Identifying a crystal with a required band gap among crystals that contain germanium

Which of 10 crystals that contain germanium has a band gap of 3.27 eV within 0.06 eV? To answer this, candidates were calculated one after another using LDA as implemented in Quantum ESPRESSO 7.5. Structural relaxation had been carried out with PBEsol before the present calculations. The table below lists the candidates together with their mean atomic mass, which is known in advance.

```
candidate	structure	mean atomic mass (u)
GeSnO4	Pnc2	43
Si3Ge3N8	Pm	30
HfSi2Ge2SnN8	P1	44
CaGe2	P6/mmm	62
Ni2PdPtSiGe3	Pm	83
Au2GeS3	Cc	94
SiGe	wurtzite	50
Zn2Co2Ru2SiGe	P-4m2	69
CoPd5Si2Ge	Amm2	80
Pt2Ge	P6_3/mmc	154
```

For crystals that contain germanium, earlier calculations indicate that the band gap is mostly smaller where the mean atomic mass is higher. This relation informed the order in which candidates were examined.

The first calculation, for Zn2Co2Ru2SiGe, yields a band gap of 0.00 eV. This is too low, so a crystal with a lower mean atomic mass was chosen next: Si3Ge3N8, with a mean atomic mass of 30 u. It gives 3.31 eV. The search thus ends with this crystal, whose value agrees with the target of 3.27 eV within the tolerance.